The aim is to find the pressure that brings the volume per atom of HfV (WC type) to 17.06 Å³, within a tolerance of 0.10 Å³. The calculations are carried out with PET-OMat-S in UPET 0.3.1. No settings other than 0, 5, 10 and 20 GPa could be computed in this series.

The first run, at 0 GPa, gave 18.32 Å³. Given that pressure lowers the volume per atom, a value that is too high indicates on which side the next setting should lie. Accordingly, 10 GPa was chosen and gave 17.01 Å³. The target is thus met within the tolerance, and the search concludes.